Target: a volume per atom of 14.846 Å³ (tolerance 0.007 Å³) for Ti3MoSi4 (Pm), adjusted through the strain along [010] under uniaxial stress. Method: PBE, GPAW. Calculations are available only at 0, +1, +2 and +3 %.

A first run was made at +1 %. It gives 14.765 Å³.

The result is too low. The side of the next step is fixed by the fact that stretching a crystal usually gives it more volume, and the run at +2 % gave 14.809 Å³.

From a straight line through the previous two runs, the target is expected at about +2.8 %. The next run was therefore made at +3 % and gives 14.851 Å³.

This is within the tolerance, and the search ends after three runs.